# Finding a crystal with a given density among crystals of space group P4/mbm

Here we search for a density of 3.4 g/cm³, within 0.5 g/cm³, among 9 crystals of space group P4/mbm. Candidates are calculated one at a time with PBEsol in Quantum ESPRESSO 7.5.

Each candidate comes with a known mean atomic mass, shown in this table.

<table>
<tr><th>candidate</th><th>mean atomic mass (u)</th></tr>
<tr><td>KScI2N2</td><td>61</td></tr>
<tr><td>ScB2C2</td><td>18</td></tr>
<tr><td>YB4</td><td>26</td></tr>
<tr><td>LaB2C2</td><td>37</td></tr>
<tr><td>NaNbO3</td><td>33</td></tr>
<tr><td>FeRe2B2</td><td>90</td></tr>
<tr><td>YB2C2</td><td>27</td></tr>
<tr><td>Ta3Cd2</td><td>154</td></tr>
<tr><td>OsRe2B2</td><td>117</td></tr>
</table>

To choose the next candidate, we use a trend seen in earlier results for crystals of space group P4/mbm: those with a higher mean atomic mass mostly have a higher density.

1. The first candidate is NaNbO3, and its density comes out as 4.6 g/cm³.
2. Since we are above the target, we move to a lower mean atomic mass and try YB4, with a mean atomic mass of 26 u. This gives 4.4 g/cm³.
3. The result is above the target. We therefore pick a crystal with a lower mean atomic mass, ScB2C2 (18 u), and get 3.4 g/cm³.

This lies within the tolerance of the target, so we have found our crystal.